**Matching a set mean nearest-neighbour distance within a group of crystals of space group P4/mmm**

We search 16 crystals of space group P4/mmm for a mean nearest-neighbour distance of 3.0169 Å, within 0.0500 Å. Each candidate needs its own calculation. These use r2SCAN in GPAW.

The following table gives the known mean atomic mass of every candidate.

| candidate | mean atomic mass (u) |
|---|---|
| NaSb | 72.4 |
| HgZnTe2 | 130.3 |
| CsZn4P3 | 60.9 |
| Cd2TeSe | 107.8 |
| SrTiAl2O6 | 28.5 |
| TaNbCN | 75.0 |
| HfTiO4 | 48.4 |
| In2AsP | 83.9 |
| KHf2AlO6 | 51.9 |
| SnPbSeS | 109.2 |
| MgPbSe2 | 97.4 |
| Ti3Ga | 53.3 |
| SnPb3Se4 | 132.0 |
| IrRu | 146.6 |
| Cd2SeS | 84.0 |
| SrSnPb2 | 155.2 |

For crystals of space group P4/mmm, earlier results link two properties. A higher mean atomic mass mostly comes with a larger mean nearest-neighbour distance. We pick candidates with this in mind.

The first candidate is Ti3Ga. Its mean nearest-neighbour distance comes out as 2.7632 Å.

Too low. We move to a higher mean atomic mass and choose TaNbCN (75.0 u). The result is 2.2135 Å.

The result for TaNbCN moved away from the target. This goes against the rule of thumb. So the mean atomic mass is not all that counts. We continue the search. We are below the target. Next is SrSnPb2, with a higher mean atomic mass of 155.2 u. Its result is 3.5003 Å.

The last two results give a linear estimate. The target should lie at a mean atomic mass of about 125.1 u. Among those left, HgZnTe2 is closest at 130.3 u. It yields 2.9450 Å.

Draw a straight line through the last two points. It meets the target at a mean atomic mass of about 133.5 u. We take SnPb3Se4, with 132.0 u, which gives 3.0475 Å.

The tolerance is met. We have found the crystal we were looking for.